At what pressure does the density of Sr2ScS3F (I4mm) reach 3.31 g/cm³, within 0.01 g/cm³? This is determined by calculations with PBE in VASP. Runs can be carried out at the following settings only: 0, 1.5, 3 and 4.5 GPa.

Starting at 0 GPa, the result is 3.23 g/cm³.

As pressure raises the density, and the present result is too low, the setting 1.5 GPa lies on the appropriate side. Its run gives 3.31 g/cm³.

This value meets the tolerance, and no further runs are needed.